Which share of W replaced by Mn brings the lattice parameter c of W7Mo (P-4m2) to 4.94 Å within 0.01 Å? PBEsol runs in the unnamed code decide it. The settings are limited to 0, 3.57, 7.14 and 14.29 %.

Run 1, at 7.14 %, gives 4.98 Å.

Above target, direction unknown. Second run at 3.57 %: 5.00 Å.

The last two points, joined by a straight line, give about 14.3 %. Closest available is 14.29 %, giving 4.94 Å.

This is within tolerance, and the search ends after three runs.